## Search over biaxial strain in the (001) plane for a target in-plane stress of SnO2 (C2)

Calculations (PET-OMAD-S, UPET) are used to find at which biaxial strain in the (001) plane the in-plane stress of SnO2 (C2) equals 0.3 GPa, to within 0.1 GPa. The available settings are limited to -2, -1, +1 and +2 %.

Starting at +2 %, a value of 0.6 GPa is found. Because more stretching needs more tensile stress, and the value obtained so far is too high, the search was moved to +1 %. This run gave 0.3 GPa. This falls within the tolerance, so no further settings were tried.